At which share of S replaced by Te does the density of CdS (wurtzite) reach 5.3 g/cm³, within 0.1 g/cm³? Calculations with PBEsol in VASP answer this. Values are available at 0, 33.3, 50, 83.3 and 100 %. Other settings have no entries.

At 0 %, the first run gives 4.8 g/cm³.
At the end setting of the first run, the value was too low. So the search can only move one way. 50 % comes next, with a result of 5.5 g/cm³.
The last two runs give a linear estimate of about 36 %. The next run is at 33.3 %, the nearest available setting. It gives 5.3 g/cm³.
This is within the tolerance. The search ends here.